For TaWN2 (P3m1), the biaxial strain in the (11-20) plane is sought at which the density comes to 12.81 g/cm³, within 0.01 g/cm³. Each run is a calculation with PBE in VASP. The set of settings at which calculations were possible is limited to 0, +1, +2 and +3 %.

The search begins at 0 %, where the value obtained is 12.94 g/cm³. Given that the present result is too high, and given that stretching a crystal usually lowers its density, the appropriate next setting is +2 %. It gives 12.81 g/cm³. This value meets the target of 12.81 g/cm³ within the tolerance, so no further runs are required.